Here the goal is a mean nearest-neighbour distance of 2.159 Å, to within 0.020 Å, among 13 crystals that contain zirconium. I did the calculations one by one with r2SCAN in VASP 6.6.1.

Here are the candidates with their known mean atomic mass:

```
candidate,mean atomic mass (u)
Zr2Zn5Pd5 (Cm),86.8
ZrTi3Si3Ge (Pm),49.0
Zr2V2SeS7 (Cm),49.0
ZrHf3Se8 (Pmmm),104.9
ZrSiGe (F222),64.0
ZrHfCN (P3m1),73.9
Zr5CN4 (C2/m),52.4
Zr5Sn3O (P6_3/mcm),92.0
Zr3Si5C8 (P-4),31.9
Zr2SiGe (Immm),70.8
Zr2Nb4C3 (P-3m1),65.6
BaSrZrTiO6 (P4/nmm),46.0
ZrMoCN (P3m1),53.3
```

In earlier results for crystals that contain zirconium, the ones with a higher mean atomic mass mostly had a larger mean nearest-neighbour distance, which is what I used here.

For Zr5CN4, my first candidate, the mean nearest-neighbour distance is 2.281 Å.

Since the value is too high, the next choice is BaSrZrTiO6, whose mean atomic mass is lower at 46.0 u. The result is 2.154 Å.

So this is the crystal I was looking for.